We look among 11 crystals that contain ruthenium for one whose mean nearest-neighbour distance equals 2.5404 Å to within 0.0300 Å. Each candidate in turn receives a PBE calculation in VASP. Before any calculation, we have the mean atomic mass of every candidate, as follows.

```
candidate           mean atomic mass (u)
Ti2TaNbRu4 (Pmmm)                  96.73
La2TiRuO6 (R-3)                    52.28
Co2IrRuSi8 (R3m)                   52.99
Ru2Mo2CN3 (P3m1)                   56.01
NbCoRu2 (P4/mmm)                   88.49
Al3NiRu2 (P-3m1)                   56.96
RuPbSe4 (Cmmm)                    104.03
AlAgPtRu2 (I4mm)                  106.41
NbRu3 (Cu3Au type)                 99.03
La2Ru2I (P6_3/mmc)                121.37
Ni3Ru7 (Amm2)                      88.36
```

Earlier results for crystals that contain ruthenium show that those with a higher mean atomic mass mostly have a larger mean nearest-neighbour distance. This guides the choice of candidates. The first candidate is Co2IrRuSi8, and its mean nearest-neighbour distance comes out as 2.3524 Å. We are below the target and move to Al3NiRu2, whose mean atomic mass of 56.96 u is higher. This gives 2.5414 Å. This crystal matches the target 2.5404 Å and ends the search after two runs.